**Finding the biaxial strain in its plane that gives GeSe (single layer) its target minimum direct gap**

This memo tracks a search: for GeSe (single layer), what biaxial strain in its plane brings the minimum direct gap to 1.127 eV within 0.020 eV? Each run uses PBEsol in GPAW. The settings available for runs are -1.5, 0, +1.5 and +3 %, and only those.

Our first run is at +1.5 %. It comes out at 0.994 eV.

This falls short of the target, but from one run the direction is unclear. A run at -1.5 % gives 0.725 eV.

A straight line through the last two runs reaches the target at about +3.0 %. The nearest available setting is +3 %, which gives 1.114 eV.

Close enough to the target of 1.127 eV, so we are done after three runs.